ScB2 (P6/mmm): finding the shear strain between [11-20] and [1-100] that gives a target mean nearest-neighbour distance

The aim is to find the shear strain between [11-20] and [1-100] at which the mean nearest-neighbour distance of ScB2 (P6/mmm) reaches 2.024 Å, within 0.001 Å. Calculations with PBEsol in VASP are used to answer this. Runs can be performed at 0, +0.75, +1.5 and +2.25 %, and at no settings in between.

The first run, at +0.75 %, gives 2.036 Å. To learn which way the value moves, a second run is made at 0 %, since the result so far is too high. This run gives 2.041 Å. A straight line through the last two runs reaches the target at about +2.55 %. The nearest available setting is +2.25 %, which gives 2.025 Å. That value is close enough to the target of 2.024 Å, and no further runs are needed.